The question is at which strain along [1-100] under uniaxial stress the density of Co4Si3Ge (R3) reaches 6.99 g/cm³, within 0.01 g/cm³. I answer it with GFN1-xTB calculations in tblite. Keep in mind that the setup allows -2, -1, 0, +1 and +2 % and nothing else.

At 0 %, the first run comes out at 7.03 g/cm³. The value so far is too high. Since stretching a crystal usually lowers its density, I move to +2 %, which gives 6.98 g/cm³. That result is close enough to 6.99 g/cm³, and the search ends after two runs. By interpolation between the runs, the value would be exactly 6.99 g/cm³ at about +1.60 %.